Among 9 films that contain oxygen, the one with an ionisation energy of 5.98 eV, within 0.07 eV, is sought. The ionisation energy is calculated for one candidate at a time with r2SCAN in VASP 6.6.1. For each candidate, the mean nearest-neighbour distance has been obtained in earlier calculations. These values are collected in the table below.

```
candidate      crystal structure    film  mean nearest-neighbour distance (Å)
LiBO2(010)                P2_1/c   6.6 Å                               1.4796
ZnCdO2(11-20)                R3m   3.4 Å                               1.9020
HfO2(110)               I4_1/amd   7.0 Å                               1.9776
SrSO3(010)                P2_1/m  10.5 Å                               1.7290
ScTaO4(010)                  P-1  15.3 Å                               1.9715
SiGeO4(001)                   C2  12.7 Å                               1.6377
Al2CO(11-20)               P-6m2   5.2 Å                               1.9244
SrZrO3(001)                 Pnma   8.6 Å                               2.1226
PbSO3(010)                P2_1/m   8.1 Å                               1.7277
```

For films that contain oxygen, a larger mean nearest-neighbour distance has been found in earlier results to go mostly with a lower ionisation energy, and the selection was guided accordingly.

A first calculation is performed for HfO2(110) and yields an ionisation energy of 6.17 eV. With the result above the target, SrZrO3(001) is selected next for its larger mean nearest-neighbour distance of 2.1226 Å. This yields 6.00 eV. This is within the tolerance of the target, 5.98 eV, and this crystal is therefore identified as the one sought. The search ended after two runs.